# Finding the strain along [010] under uniaxial stress that gives ZrHf2TiS8 (P2/m) the wanted density

The question was at which strain along [010] under uniaxial stress the density of ZrHf2TiS8 (P2/m) reached 4.881 g/cm³, within 0.008 g/cm³. I answered it with calculations using PBE+D3(BJ) in the unnamed plane-wave code. The set of settings open to calculation was 0, +1.5, +3 and +4.5 %, and nothing else.

The first run, at 0 %, gave 4.993 g/cm³. With the result too high, I used the fact that stretching a crystal usually lowers its density to pick the side of the next step. +1.5 % gave 4.944 g/cm³.

A linear estimate from the previous two points gave about +3.4 %. I ran the nearest available setting, +3 %, which gave 4.900 g/cm³. That moved in the right direction but fell short, so I went further, to +4.5 %, which gave 4.858 g/cm³. No setting hit the target. The results for +3 % and +4.5 %, which are neighbours among the available settings, bracketed 4.881 g/cm³, but neither was within the tolerance. The closest was +3 % at 4.900 g/cm³, and a straight line between the two results reaches the target at about +3.7 %.